## Y3ReB7 (Cmcm): the biaxial strain in the (001) plane that gives the wanted density

The biaxial strain in the (001) plane at which the density of Y3ReB7 (Cmcm) reaches 6.96 g/cm³, within 0.01 g/cm³, is sought by calculations with PBEsol in VASP. No settings other than -2.4, -1.6, -0.8 and 0 % were considered in the runs.

A first run at 0 % gives 6.87 g/cm³. It is known that stretching a crystal usually lowers its density. As the current value is too low, −0.8 % is run next and gives 6.96 g/cm³. With this, the tolerance is satisfied. In total, two runs were made.